Aim: find the strain along [1-100] under uniaxial stress at which Sc2Ge2Te5 (P-3m1) has a minimum direct gap of 0.74 eV, within 0.01 eV. Calculations with rev-vdW-DF2 in VASP. Only the following settings are open for runs: 0, +1, +2 and +3 %.

Starting at +3 %, the result is 0.62 eV. The starting setting was the end of the available range, and its value was too low. The search can move in one direction only. Next: +2 %, giving 0.68 eV. From a linear estimate through the last two points, the target lies at about +1.0 %. The nearest setting available is +1 %, which gives 0.74 eV. The target was 0.74 eV, and this result is within tolerance. Done.